In search of the right biaxial strain in the (010) plane: the volume per atom of Ti4NbN5 (C2/m)

The aim here is to find the biaxial strain in the (010) plane at which Ti4NbN5 (C2/m) attains a volume per atom of 9.672 Å³, to within 0.020 Å³. The answer comes from calculations with PBEsol, run in VASP 6.6.1. Calculations are available only at the following settings: -1, 0, +1 and +2 %.

A first calculation at -1 % yields 9.435 Å³. It is well established that stretching a crystal usually gives it more volume. As the current result was too low, the setting +1 % was the sensible next choice, and it returned 9.679 Å³. That is close enough to the target of 9.672 Å³, so the search stops after two runs. Between the runs, the value should pass through exactly 9.672 Å³ at approximately +0.94 %.